Question: which of 11 crystals of space group R3 has a Young's modulus of 146.89 GPa, within 7.00 GPa? We calculate the Young's modulus with PBEsol in VASP 6.6.1, one candidate at a time.

For every candidate, the formation energy is available from earlier calculations. They are listed below.

```
candidate      formation energy (eV/atom)
AlFeBi2O6                           -1.72
Co3PtSi4                            -0.62
Li7BiO6                             -1.74
Ca3Ga3Ge2SnH3                       -0.46
AlGa3Se6                            -0.51
Li2TaBiO6                           -2.03
ZrCdAu6Se6                          -0.24
Li7NbO6                             -2.23
AlGa3S6                             -0.70
AlGa3O6                             -2.25
LuScAlInO6                          -2.94
```

In earlier results for crystals of space group R3, formation energy and Young's modulus mostly move in opposite directions: a higher formation energy, a lower Young's modulus. That tells us where to look.

We start with LuScAlInO6, which gives 198.97 GPa. Too high, so we go to a higher formation energy: Li7NbO6 (-2.23 eV/atom), which gives 147.24 GPa. That fits, so the search stops with this crystal after two runs.